For Ni6Cu2PdSn3 (P-3m1), the pressure is adjusted until the lattice parameter c comes to 10.2345 Å, within 0.0050 Å. The lattice parameter c is calculated with PBEsol in SIESTA. Runs are available only at 0, 1.5, 3, 4.5 and 6 GPa.

At 0 GPa, the first run gives 10.3150 Å. The last result was too high. The next setting was chosen on the side indicated by a known effect. That effect is that pressure usually shortens the lattice parameters. With 1.5 GPa, the value is 10.2881 Å. A straight line through the last two results meets the target near 4.5 GPa. The run at 4.5 GPa gives 10.2330 Å. This value lies close enough to the target of 10.2345 Å. The search is complete.